Which of 14 crystals that contain copper has an elastic constant C13 of 173 GPa, within 5 GPa? The elastic constant C13 was calculated for one candidate at a time with r2SCAN in the unnamed code.

The following table lists the formation energy of each candidate, taken from earlier calculations.

```
candidate   structure  formation energy (eV/atom)
CuRuW2         I4/mmm                      0.2581
ZnCu2GeSe4      I-42m                     -0.4329
Cu2PbS2        I4/mmm                     -0.3502
CuPtIrRu         P3m1                      0.0603
Nb2CuRu        P4/mmm                     -0.0365
Cu2AgIr        P4/mmm                      0.1688
Ga2InCuO4       P-6m2                     -1.5779
TiCuAg           P3m1                      0.1421
Al2CuRu        P4/mmm                     -0.5707
InCuTe2         I-42d                     -0.3664
Cu2AgRh        P4/mmm                      0.1069
Al3CuIr          P3m1                     -0.6579
Al3CuP2Te2      P-4m2                     -0.5489
Al3NiCu          P3m1                     -0.4601
```

In earlier results for crystals that contain copper, crystals with a higher formation energy have mostly shown a higher elastic constant C13. This observation is used to choose among the candidates. The search begins with Cu2PbS2, which gives 58 GPa. The next candidate is Cu2AgIr, selected for its higher formation energy of 0.1688 eV/atom, since the previous value was too low. Its result is 173 GPa. The result falls within the tolerance, so this crystal is the one that was looked for, and the search ends after two runs.